This example shows how to search for the biaxial strain in the (100) plane that brings the mean nearest-neighbour distance of Si5SnC6 (C2) to 1.9468 Å, within 0.0009 Å. Each run is a GFN1-xTB calculation in tblite. Only the following settings are available for the runs: 0, +0.8, +1.6 and +2.4 %.

A first run at 0 % returns 1.9287 Å. With the value currently too low, we can use the fact that stretching a crystal usually moves its atoms apart. This points us to +0.8 %, which gives 1.9354 Å. Fitting a straight line to the last two runs puts the target at about +2.16 %. Running at the nearest available setting, +2.4 %, we obtain 1.9470 Å. That is close enough to the target of 1.9468 Å, and we can stop.